Target: a strain normal to the plane of 2.324 % for Si5Sn (C2/m), within 0.200 %. Setting varied: biaxial strain in the (100) plane. Method: LDA in VASP. Keep in mind that the calculations are available at -3, -1.5, +1.5 and +3 % and at no other settings.

A first calculation at -1.5 % returns 0.984 %. At this point the result is too low. It is known that a crystal that is stretched in a plane usually gets thinner across it. Following that, the next run uses -3 %, and the value there is 2.300 %. This falls inside the tolerance, so no further runs are needed. In total the search took two runs.